**Finding a crystal with a set minimum direct gap among crystals of space group Cm that contain oxygen**

Among 15 crystals of space group Cm that contain oxygen, one with a minimum direct gap of 4.13 eV is sought. The tolerance is 0.10 eV. Candidates are calculated one after another with r2SCAN+rVV10 in VASP. The structures used here come from an earlier relaxation with PBE.

Each candidate appears below with its known mean atomic mass.

```
candidate  mean atomic mass (u)
Lu2AlGaO6                    54
AlGaIn2O6                    42
Ga3InO6                      42
MgZnO2                       30
CsLiH4SO5                    21
Sc2SiGeO7                    28
ScInO3                       42
LuAlO3                       50
Sc3InO6                      35
AlInO3                       38
Sc2AlGaO6                    28
Tl6SbAsO6                   108
Al2GaInO6                    33
ScAlO3                       24
ScAl3O6                      22
```

The choice of candidates is guided by earlier results. For crystals of space group Cm that contain oxygen, those with a higher mean atomic mass mostly have a smaller minimum direct gap.

1. Candidate 1 is ScAl3O6, with a minimum direct gap of 4.91 eV.
2. The target is lower than this. A higher mean atomic mass is needed. Sc3InO6, with 35 u, yields 4.14 eV.

This value is close enough to the target. No further crystal is checked.